A crystal with an effective hole mass of 0.459 mₑ, within 0.070 mₑ, was searched for among 11 crystals of space group Cmc2_1. To this end, the effective hole mass was computed with Quantum ESPRESSO 7.5, using PBEsol, for one candidate at a time.

Earlier calculations provide the minimum direct gap for every candidate. These values are given below.

\begin{tabular}{lr}
\hline
candidate & minimum direct gap (eV) \\
\hline
Zr3N2O3 & 2.83 \\
Si2P2O & 1.46 \\
BaSrSnO4 & 2.84 \\
Zn3Se2S & 1.56 \\
BaSrCdP2 & 0.88 \\
Li2SnO3 & 2.13 \\
BaSrZnP2 & 0.74 \\
BaMo2Se2O11 & 2.49 \\
Si2SnC3 & 2.45 \\
YAl2N3 & 2.35 \\
Cu2SiO3 & 1.52 \\
\hline
\end{tabular}

The choice of the next candidate was based on earlier results for crystals of space group Cmc2_1, according to which a larger minimum direct gap is mostly accompanied by a larger effective hole mass. A value of 1.785 mₑ was obtained for the first candidate, Zr3N2O3. As the value was too high, Zn3Se2S was taken next because of its smaller minimum direct gap of 1.56 eV. A value of 0.323 mₑ was obtained. The value being below the target, the next candidate was Li2SnO3, which has a larger minimum direct gap (2.13 eV). It gave 1.281 mₑ. The search did not yield the wanted crystal. According to the rule followed and the results collected, its minimum direct gap should lie between 1.56 eV and 2.13 eV. No candidate that remains untried has a minimum direct gap in this interval. The closest result was obtained for Zn3Se2S, for which 0.323 mₑ was computed.